For MgBi2O6 (P4_2/mnm), we look for the share of Bi replaced by Sb at which the mean nearest-neighbour distance comes to 1.9914 Å, within 0.0030 Å. Each run is a calculation with r2SCAN in the unnamed plane-wave code. Calculations are available only at the following settings: 0, 25, 50, 75 and 100 %.

We start at 25 % and obtain 2.0432 Å. This lies above the target. To learn which way the value moves, we add a run at 0 %, and it gives 2.0867 Å. A linear estimate from the last two runs puts the target at about 55 %. The nearest setting we can use is 50 %, and it gives 2.0110 Å. The direction was right, but the step was too small. A run further on, at 100 %, gives 1.9911 Å. The result lies within the tolerance, so no further runs are needed.

All the runs discussed so far appear in the table below, listed in the order they were done.

| share replaced (%) | mean nearest-neighbour distance (Å) |
|---|---|
| 25 | 2.0432 |
| 0 | 2.0867 |
| 50 | 2.0110 |
| 100 | 1.9911 |